## Mean nearest-neighbour distance of La2ZnNiSb4 (P-4m2) as a function of biaxial strain in the (110) plane

The question here is at which biaxial strain in the (110) plane the mean nearest-neighbour distance of La2ZnNiSb4 (P-4m2) reaches 2.8522 Å, within 0.0020 Å. We answer it with calculations using PBEsol in VASP. Keep in mind that runs exist for -2.4, -1.6, -0.8 and 0 % only.

A first calculation at 0 % yields 2.8988 Å.

The value so far is too high. Since stretching a crystal usually moves its atoms apart, the next run moves to −1.6 %, which gives 2.8670 Å.

Drawing a straight line through the last two results, we expect the target at about −2.34 %. The run at −2.4 %, the nearest setting we can use, gives 2.8511 Å.

This is within the tolerance, so the search stops here.